The task is to find the strain along [100] under uniaxial stress at which Hf2Ti7 (Amm2) has a volume per atom of 16.95 Å³, within 0.01 Å³. I use LDA in VASP 6.6.1 for the calculations. Keep in mind that the calculations cover just 0, +1, +2 and +3 %. Values in between were not computed.

My first run, at +3 %, gives 17.24 Å³.

The value so far is too high. Since stretching a crystal usually gives it more volume, I know which side to search on, and I try +1 % next. It gives 17.05 Å³.

Drawing a straight line through the last two results, I expect the target near −0.1 %. I run the closest available setting, 0 %, and get 16.95 Å³.

Close enough: the search finishes here, after three runs in total.